Search for the biaxial strain in the (0001) plane at which GaAlN2 (P3m1) reaches a given in-plane stress

For GaAlN2 (P3m1), the biaxial strain in the (0001) plane is varied until the in-plane stress comes to 9.565 GPa within 1.000 GPa. Runs use UPET 0.3.1 with PET-OMat-S. Runs are possible only at -2.4, -1.2, +1.2 and +2.4 %.

A first run at -2.4 % yields -11.328 GPa. The value is too low, and more stretching needs more tensile stress. The next setting is therefore -1.2 %, with a result of -5.434 GPa. From a straight line through the last two results, the target lies near +1.9 %. At +2.4 %, the closest available setting, the result is 9.291 GPa. That is close enough to 9.565 GPa, and no further runs are made.